For CoSi2 (fluorite), the pressure giving a linear thermal expansion coefficient at 300 K of 7.1 ×10⁻⁶/K (within 0.1 ×10⁻⁶/K) is determined by a series of PBEsol runs in Quantum ESPRESSO. Calculations are available for 0, 1.5, 3 and 4.5 GPa only.

At 3 GPa, the first run yields 7.4 ×10⁻⁶/K. The value exceeds the target, but the direction of change cannot be told from a single run. A further run at 4.5 GPa gives 7.1 ×10⁻⁶/K. This is within the tolerance, and the search is ended.